Which of 12 crystals of space group P3m1 that contain nitrogen has a minimum direct gap of 1.4 eV, to within 0.1 eV? To answer this, the minimum direct gap is calculated for one candidate at a time, with SCAN in VASP. All structures had first been relaxed with PBE, and the calculations were then done on them.

The table below gives the mean atomic mass of each candidate, which is known in advance.

```
candidate   mean atomic mass (u)
ZnSiN2                     30.37
ScAlN2                     24.99
Y2Al5BN8                   27.22
Y3GaN4                     49.06
ScGaN2                     35.67
Ga2In3BN6                  48.23
ScInAsN                    62.18
Al2Ga3InN6                 38.50
AlGaInN3                   42.26
MgGeN2                     31.24
GaAlN2                     31.18
YAl3N4                     28.23
```

Among crystals of space group P3m1 that contain nitrogen, a higher mean atomic mass has mostly gone together with a smaller minimum direct gap in earlier results, and this is used to choose among the candidates. We start with ScAlN2. Its minimum direct gap is 3.6 eV. That is too high, so the next candidate is a crystal with a higher mean atomic mass: Ga2In3BN6, whose mean atomic mass is 48.23 u. It gives 0.4 eV. From the last two results, a straight line suggests a mean atomic mass of about 40.97 u. The remaining candidate closest to this is AlGaInN3 (42.26 u), giving 1.1 eV. The last two results, taken on a straight line, point to a mean atomic mass of about 39.70 u. We therefore take Al2Ga3InN6, whose mean atomic mass of 38.50 u is nearest, and obtain 1.3 eV. That matches the target, 1.4 eV, and the search ends here.